We determine the share of K replaced by Na at which the volume per atom of K5CuSb2 (R-3m) reaches 29.2 Å³ within 0.4 Å³, using PBEsol calculations in GPAW 26.7.0. Calculations are available only at the following settings: 0, 20, 60, 80 and 100 %.

The first setting, 80 %, yields 27.7 Å³.

This is below the target. A second run at 20 % establishes the direction and gives 33.7 Å³.

A linear fit to the two most recent results places the target near 65 %. At 60 %, the nearest setting available, the result is 29.0 Å³.

This agrees with the target within the tolerance. The search ends after three runs.

The following table gives each run described above, in the order in which it was made.

| share replaced (%) | volume per atom (Å³) |
|---|---|
| 80 | 27.7 |
| 20 | 33.7 |
| 60 | 29.0 |